## Screening crystals of space group I4mm for a specified elastic constant C12

The question considered is which of 10 crystals of space group I4mm reaches an elastic constant C12 of 51.6 GPa, with a tolerance of 5.0 GPa. The elastic constant C12 is computed candidate by candidate, with PET-OMat-S in UPET.

Earlier calculations give the following values of mean nearest-neighbour distance for the candidates.

\begin{tabular}{lr}
\hline
candidate & mean nearest-neighbour distance (Å) \\
\hline
Cs2NiBrCl5 & 2.60 \\
Fe2NiPt2 & 2.51 \\
NiCu4Ag2 & 2.54 \\
Al6CuIrMo & 2.54 \\
Ta2NbSiC2 & 2.28 \\
CoRhRu & 2.57 \\
AlRhRu & 2.58 \\
NdIrGe3 & 2.59 \\
Hf2NbCN2 & 2.24 \\
NbNiWSi6 & 2.46 \\
\hline
\end{tabular}

Among crystals of space group I4mm, a larger mean nearest-neighbour distance has mostly gone with a lower elastic constant C12 in earlier results, and the search uses this as a guide.

1. Hf2NbCN2 is taken first. Its elastic constant C12 comes out as 203.9 GPa.
2. The value is above the target. Next comes a crystal with a larger mean nearest-neighbour distance: CoRhRu, at 2.57 Å. Its result is 54.3 GPa.

The search therefore ends with this crystal, having required two runs in total.